Adjusting the biaxial strain in the (0001) plane to set the volume per atom of ZnHgSn2O6 (R3)

Using PET-OMAD-S in UPET, we look for the biaxial strain in the (0001) plane at which the volume per atom of ZnHgSn2O6 (R3) equals 12.61 Å³ to within 0.02 Å³. Keep in mind that calculations can be run only at -1.2, 0, +1.2 and +2.4 %, so the answer has to be one of these settings.

A first run at −1.2 % yields 12.17 Å³. The result so far is too low, and stretching a crystal usually gives it more volume. On that basis the search continues with +1.2 %, which returns 12.44 Å³. Drawing a straight line through the last two results, we expect the target at about +2.7 %. The nearest setting we can use is +2.4 %, and it gives 12.60 Å³. This meets the target of 12.61 Å³ within the tolerance, so no further runs are needed.